The aim was to find the biaxial strain in the (001) plane at which GaIn2As3 (I-4m2) attained a density of 5.43 g/cm³ within 0.02 g/cm³. Calculations were performed with PBEsol in VASP. Only the settings -3, -1.5, 0, +1.5 and +3 % were available for the calculations.

We started at 0 % and obtained 5.51 g/cm³. The result was too high, so the next setting was taken on the side indicated by the relation that stretching a crystal usually lowers its density. +1.5 % was then calculated, giving 5.43 g/cm³. With this value within the tolerance, the search ended.